## A screen of crystals of space group Cm by mean nearest-neighbour distance

The target is a mean nearest-neighbour distance of 2.62 Å, within 0.03 Å. There are 11 crystals of space group Cm to choose from. Candidates are calculated one by one, using PBEsol in VASP. The mean atomic mass is already available for all candidates. The table gives it.

| candidate | mean atomic mass (u) |
|---|---|
| Ge2BiSbS5 | 70.70 |
| ZrSi2Ge4SnO16 | 33.86 |
| Na2HgSnSe3S | 79.28 |
| Zn2SO | 44.70 |
| Al2GaBN4 | 23.82 |
| Hf3Nb3C2N4 | 74.52 |
| Zn5CdTe6 | 100.41 |
| Ga2Cd3SnO8 | 51.67 |
| GeSn4C | 93.25 |
| InSbTe2Se | 114.15 |
| Ni7RuSi8 | 46.04 |

Among crystals of space group Cm, a higher mean atomic mass mostly goes with a larger mean nearest-neighbour distance. Earlier results show this. We use it to pick the next candidate.

The search begins with Ge2BiSbS5. The mean nearest-neighbour distance is 2.54 Å.

The result is below the target. A crystal with a higher mean atomic mass is needed. Hf3Nb3C2N4 has a mean atomic mass of 74.52 u, and it gives 2.21 Å.

The result for Hf3Nb3C2N4 moved away from the target. This goes against the rule of thumb. So the mean atomic mass is not all that counts. The search goes on. Since the value falls short of the target, the search moves to InSbTe2Se, whose mean atomic mass of 114.15 u is higher. Its result is 2.79 Å.

Draw a straight line through the last two results. It reaches the target near a mean atomic mass of 102.53 u. The closest remaining candidate is Zn5CdTe6, with 100.41 u. Its result is 2.64 Å.

This is the crystal we were looking for.